### Searching among films that contain tungsten for a crystal with a chosen surface energy

Calculations at the PET-OMAD-S level in UPET are used here to find, one by one, which of 10 films that contain tungsten has a surface energy of 1.8 J/m², within 0.1 J/m². Listed here is mean nearest-neighbour distance for the candidates, as found in earlier calculations.

<table>
<tr><th>candidate</th><th>crystal structure</th><th>film</th><th>mean nearest-neighbour distance (Å)</th></tr>
<tr><td>Rh3W(0001)</td><td>P6_3/mmc</td><td>8.8 Å</td><td>2.557</td></tr>
<tr><td>CaWO4(101)</td><td>I4_1/a</td><td>14.2 Å</td><td>1.886</td></tr>
<tr><td>WMo2(010)</td><td>Cmmm</td><td>19.8 Å</td><td>2.683</td></tr>
<tr><td>NbWO4(010)</td><td>Cmmm</td><td>3.6 Å</td><td>1.960</td></tr>
<tr><td>TiRh2W(110)</td><td>P4/mmm</td><td>5.9 Å</td><td>2.579</td></tr>
<tr><td>W6Mo(100)</td><td>C2/m</td><td>9.0 Å</td><td>2.597</td></tr>
<tr><td>ZrCu2WO6(11-20)</td><td>R-3</td><td>7.8 Å</td><td>1.860</td></tr>
<tr><td>WC(10-10)</td><td>wurtzite</td><td>10.8 Å</td><td>2.009</td></tr>
<tr><td>WMoSi3Ge(110)</td><td>P4mm</td><td>4.6 Å</td><td>2.516</td></tr>
<tr><td>Ta2W(010)</td><td>Fmmm</td><td>9.2 Å</td><td>2.730</td></tr>
</table>

For films that contain tungsten, earlier results indicate that surface energy is mostly higher where mean nearest-neighbour distance is larger. The search uses this to pick candidates. The search begins with CaWO4(101), which gives 0.6 J/m². Too low. Next is WMoSi3Ge(110), whose mean nearest-neighbour distance of 2.516 Å is larger, with a result of 2.0 J/m². Since the result is above the target, WC(10-10) is chosen next for its smaller mean nearest-neighbour distance of 2.009 Å. Its result is 1.8 J/m². The search is complete after three runs, since this crystal meets the target.